Target: lattice parameter c of 6.607 Å, within 0.060 Å, among 8 crystals with the wurtzite structure. Method revTPSS, program VASP, one candidate per run. The mean atomic mass, already known, is listed for each candidate:

| candidate | mean atomic mass (u) |
|---|---|
| InAs | 94.9 |
| AlSb | 74.4 |
| InSb | 118.3 |
| BAs | 42.9 |
| AlAs | 51.0 |
| GeSn | 95.7 |
| AlN | 20.5 |
| GaSb | 95.7 |

In earlier results for crystals with the wurtzite structure, the lattice parameter c is mostly larger where the mean atomic mass is higher. This was taken as a guide for the search among crystals with the wurtzite structure. The search begins with AlN, which gives 4.994 Å. To raise the value, AlSb is calculated (mean atomic mass 74.4 u, higher): 7.171 Å. The target corresponds, by a straight line through the two latest results, to a mean atomic mass of about 60.4 u. AlAs is closest at 51.0 u. It gives 6.592 Å. This result meets the target of 6.607 Å, so the crystal sought has been found, after three runs.